Using r2SCAN+rVV10 in VASP 6.6.1, candidates from 12 sheets that contain selenium are calculated one after the other until one has an electron affinity within 0.06 eV of 4.70 eV. The geometries used here come from an earlier relaxation with r2SCAN+D3(BJ).

Earlier calculations already give the band gap of every candidate, listed below.

```
candidate                    form  band gap (eV)
BiSb3Te2Se4          single layer           1.12
BiSbTeSe2    parallel, Se over Se           1.01
Hf2TeSe2S            single layer           0.41
As2Se3                   2 layers           0.82
Mo2SeS3                  2 layers           1.17
ZrHf3Se3S5           single layer           1.06
ZrHf2Se6                 2 layers           0.81
InSe                     2 layers           1.83
Nb2SeS3Br4           single layer           1.67
WSeS                 single layer           1.83
Ga2SeS               single layer           2.66
GaSe                 single layer           2.55
```

Guiding the choice: in earlier results for sheets that contain selenium, those with a larger band gap mostly had a smaller electron affinity.

Starting with WSeS, the result is 3.77 eV.

The result lies below the target, so the search moves to a smaller band gap. ZrHf2Se6, at 0.81 eV, gives 5.10 eV.

A linear estimate from the last two results places the target near a band gap of 1.12 eV. The closest remaining candidate is BiSb3Te2Se4 (1.12 eV), which gives 4.66 eV.

This is the crystal we were looking for, so the search stops here.